A search among crystals that contain tin for a crystal with a given effective hole mass

The question is which of 14 crystals that contain tin has an effective hole mass of 3.20 mₑ, within 0.10 mₑ. We calculate the effective hole mass for one candidate at a time, with PBEsol in VASP.

The following table gives, for each candidate, the band gap as found in earlier calculations.

| candidate | band gap (eV) |
|---|---|
| GeSnS2 (Cmc2_1) | 0.559 |
| Ba2GeSnF12 (C2/m) | 5.245 |
| ZrTiSn2O6 (I4mm) | 1.423 |
| CaSnNCl (R3m) | 1.701 |
| Mg2GeSnO4 (Cm) | 1.666 |
| Mg2GeSnP4 (I-4) | 1.482 |
| TiSiSn2O8 (P3m1) | 3.022 |
| CsKSn2Cl6 (P4/mmm) | 0.538 |
| Sn4Se7S (P1) | 1.052 |
| TaCoSn2O6 (Fm-3m) | 0.568 |
| ZrSnO3 (cubic perovskite) | 1.687 |
| Li8GeSnO8 (Amm2) | 3.207 |
| Si2SnC3 (I-4m2) | 1.045 |
| CdSnPbS3 (P3m1) | 0.345 |

For crystals that contain tin, earlier results indicate that the effective hole mass is mostly larger when the band gap is larger. The next candidate is chosen with this in mind.

We begin with Si2SnC3. Result: 0.43 mₑ. Since we are below the target, we move to a larger band gap. Ba2GeSnF12, at 5.245 eV, gives 3.21 mₑ. This crystal is therefore the one we were looking for, and the search ends after two runs.